### Identification of a crystal with a target electron affinity among films with (001) faces

For a set of 12 films with (001) faces, a candidate with an electron affinity of 4.2 eV, within 0.1 eV, was sought. The calculations were performed with CP2K and optB88-vdW, one candidate at a time. The atomic positions and cell parameters had been optimized with PBEsol before these calculations were performed.

For each candidate, the band gap obtained in earlier calculations is summarized in the table below.

```
candidate      crystal structure                     film  band gap (eV)
Ba2BrCl3(001)                  –   9 Å, Br at the surface            4.9
ScInO3(001)                 C2/m                    6.6 Å            2.7
BaCl2(001)                     –   9 Å, Cl at the surface            5.2
TiGeO4(001)               P2_1/c                    4.9 Å            2.4
CsAgCl2(001)                   –  14 Å, Ag at the surface            2.1
Bi2O3(001)               P-42_1c                    8.3 Å            1.9
CsTlCl2(001)                   –  14 Å, Tl at the surface            3.4
TaAlO4(001)                    –   10 Å, O at the surface            3.1
CsCl(001)                      –  14 Å, Cs at the surface            4.6
CsRbCl2(001)                   –  14 Å, Rb at the surface            4.5
Ba2Cl3F(001)                   –    9 Å, F at the surface            4.7
Al2Si2O7(001)               C2/c                    8.8 Å            4.8
```

Earlier results for films with (001) faces show that those with a larger band gap mostly have a smaller electron affinity. This trend was used to guide the choice of candidates. The calculation for Al2Si2O7(001), chosen as the first candidate, yielded 2.3 eV. As the value was too low, CsTlCl2(001) was taken next because of its smaller band gap of 3.4 eV. A value of 2.9 eV was obtained. A crystal with a smaller band gap was required, since the result was too low. For TiGeO4(001), with 2.4 eV, the calculation yielded 4.9 eV. According to a linear estimate, the target corresponded to a band gap of about 2.8 eV. The next candidate was ScInO3(001) (2.7 eV), which gave 4.2 eV. This crystal is therefore the one that was sought, and the search was ended.